I tried to determine the biaxial strain in the (001) plane at which AlGa3O6 (Cm) reaches a mean nearest-neighbour distance of 1.862 Å, allowing a deviation of 0.001 Å. All runs were done with LDA in SIESTA. My calculations are limited to the settings -3, -1.5, 0, +1.5 and +3 %.

At 0 %, where I began, the value came out as 1.845 Å.

Because stretching a crystal usually moves its atoms apart, and my value was too low, I tried +3 % next and obtained 1.862 Å.

Since this lies within the tolerance, I took it as the final result and stopped.